We look for the thickness of a film with (001) faces that gives FeCo2 (Cmcm) a net spin moment per atom of 1.86 μB, within 0.01 μB, using vdW-DF-cx calculations in SIESTA 5.4.2. The crystal structures were relaxed beforehand with PBEsol, a different method from the one used for these values. You may choose from 4.1, 6.1, 8.1 and 10.2 Å, and no other settings are possible.

A first calculation at 4.1 Å yields 1.98 μB. Since the starting setting was an extreme one and its result came out too high, the search can only move in one direction. Trying 8.1 Å gives 1.89 μB. The last step went the right way but not far enough, so the next run is at 10.2 Å. It gives 1.86 μB. That is close enough to 1.86 μB to lie within the tolerance, so the search stops after three runs.